Finding the wanted ionisation energy among films with (010) faces

Among 9 films with (010) faces, I look for one with an ionisation energy of 7.312 eV, within 0.100 eV, calculating one candidate at a time with AM05 in SIESTA. These values use structures that I first relax with r2SCAN.

Here is the band gap for each candidate, as known from earlier calculations.

| candidate | crystal structure | film | band gap (eV) |
|---|---|---|---|
| Y2Si2O7(010) | P2_1/c | 16.2 Å | 4.395 |
| OsP2(010) | Pnnm | 17.7 Å | 0.610 |
| Pb3TeSe2(010) | C2/c | 13.2 Å | 0.816 |
| LiBO2(010) | P2_1/c | 4.4 Å | 5.660 |
| ZnSiAsP(010) | Cc | 11.6 Å | 0.812 |
| Ge2Sb2Te5(010) | Cm | 6.0 Å | 0.703 |
| Al4GaSb5(010) | Imm2 | 10.9 Å | 0.599 |
| Ta2O5(010) | Pmmn | 13.0 Å | 0.881 |
| Si2Ge3Sn(010) | Imm2 | 12.1 Å, H-capped | 0.704 |

Earlier results for films with (010) faces show that those with a larger band gap mostly have a higher ionisation energy, and I use that to guide the choice.

For Si2Ge3Sn(010), the first candidate, the ionisation energy comes out at 4.024 eV. That is too low, so I take a crystal with a larger band gap next: LiBO2(010), whose band gap is 5.660 eV. It gives 7.553 eV. That is too high, so I take a crystal with a smaller band gap next: Y2Si2O7(010), whose band gap is 4.395 eV. It gives 6.204 eV. The search stops here. Going by the results and the rule that guides the search, the crystal we want has a band gap from 4.395 eV to 5.660 eV. No remaining candidate falls there, and the nearest value I find is 7.553 eV, for LiBO2(010).